Using VASP 6.6.1 with r2SCAN, we calculate the band gap of 11 crystals that contain calcium one by one until one comes to 1.9 eV, within 0.1 eV.

Known values of the formation energy, from earlier calculations, are as follows:

<table>
<tr><th>candidate</th><th>structure</th><th>formation energy (eV/atom)</th></tr>
<tr><td>CaGe2O5</td><td>C2/c</td><td>-2.32</td></tr>
<tr><td>BaCaPI</td><td>Pmm2</td><td>-1.37</td></tr>
<tr><td>SrCaPd8Sn4</td><td>I422</td><td>-0.68</td></tr>
<tr><td>CaMgS2</td><td>P4/mmm</td><td>-1.99</td></tr>
<tr><td>Ca2IrO4</td><td>Cmce</td><td>-2.22</td></tr>
<tr><td>CaHfAl2O6</td><td>I-42m</td><td>-3.39</td></tr>
<tr><td>CaFeAsF</td><td>P4/nmm</td><td>-1.87</td></tr>
<tr><td>CaZn2O3</td><td>I-4m2</td><td>-2.06</td></tr>
<tr><td>Ca2AuN</td><td>Heusler</td><td>-0.35</td></tr>
<tr><td>Ca7MgC16</td><td>Fmmm</td><td>-0.11</td></tr>
<tr><td>CaWO4</td><td>I4_1/a</td><td>-2.87</td></tr>
</table>

For crystals that contain calcium, earlier results link a higher formation energy to a smaller band gap in most cases. Candidates are picked with this in mind.

The calculation for Ca2AuN, the first candidate, yields a band gap of 0.5 eV. The result falls short of the target. We move to a lower formation energy and take BaCaPI (-1.37 eV/atom), which yields 0.9 eV. This is too low, so the next candidate has a lower formation energy: CaZn2O3, with -2.06 eV/atom. It gives 1.9 eV. The result is close enough to 1.9 eV, and this crystal completes the search.